Searching among crystals of space group I4mm that contain nitrogen for a chosen density

Among 10 crystals of space group I4mm that contain nitrogen, a crystal with a density of 9.54 g/cm³ is sought, with a tolerance of 0.10 g/cm³. Each candidate is calculated in turn, using SevenNet-l3i5 in SevenNet 0.13.0.

The candidates and their known mean atomic masses are listed below.

| candidate | mean atomic mass (u) |
|---|---|
| Ti2NbCN2 | 38.1 |
| TaNb2CN2 | 67.8 |
| TiTaNbN3 | 60.6 |
| Zr2HfCN2 | 66.8 |
| ZrHfNbN3 | 67.4 |
| HfTi2CN2 | 52.4 |
| ScGaInN3 | 45.3 |
| CrWN2 | 66.0 |
| Zr2NbCN2 | 52.6 |
| Nb2VCN2 | 46.1 |

For crystals of space group I4mm that contain nitrogen, earlier results link mean atomic mass and density. Those with a higher mean atomic mass mostly have a higher density. This relation guides the choice. The search starts with Zr2NbCN2, which gives 7.19 g/cm³. Being below the target, this calls for a candidate with a higher mean atomic mass. TaNb2CN2, at 67.8 u, gives 10.09 g/cm³. Line through the last two results: mean atomic mass ≈ 64.9 u. Nearest candidate left is CrWN2 at 66.0 u. It gives 10.06 g/cm³. Since the result is too high, TiTaNbN3 is chosen next for its lower mean atomic mass of 60.6 u. It yields 9.59 g/cm³. The result meets the target of 9.54 g/cm³ within the tolerance. This crystal is the one sought, and the search ends after four runs.